# Search among crystals of space group Pa-3 for a given Young's modulus

This search covers 9 crystals of space group Pa-3. The target Young's modulus is 182.2 GPa, within 10.0 GPa. Candidates are calculated one after the other with PET-OMAD-S in UPET 0.3.1.

Known values of mean nearest-neighbour distance from earlier calculations are given in the table for each candidate.

```
candidate  mean nearest-neighbour distance (Å)
PtP2                                     2.255
GeO2                                     1.925
SiO2                                     1.820
CoSe2                                    2.367
RuS2                                     2.242
FeTe2                                    2.559
NiP2                                     2.211
GaAs                                     2.431
PdSb2                                    2.676
```

Among crystals of space group Pa-3, a larger mean nearest-neighbour distance mostly goes with a lower Young's modulus, according to earlier results. We use this to choose the next candidate.

1. Start with GeO2. The run gives 379.2 GPa.
2. This is too high. The next choice is PtP2, whose mean nearest-neighbour distance is larger, at 2.255 Å. It gives 248.6 GPa.
3. A straight line through the last two results puts the target at a mean nearest-neighbour distance of about 2.423 Å. Of the candidates left, GaAs comes nearest with 2.431 Å, and it gives 94.1 GPa.
4. A straight line through the last two results puts the target at a mean nearest-neighbour distance of about 2.331 Å. Closest among those left is CoSe2 (2.367 Å), which gives 182.9 GPa.

It matches 182.2 GPa within the tolerance. The search ends with this crystal.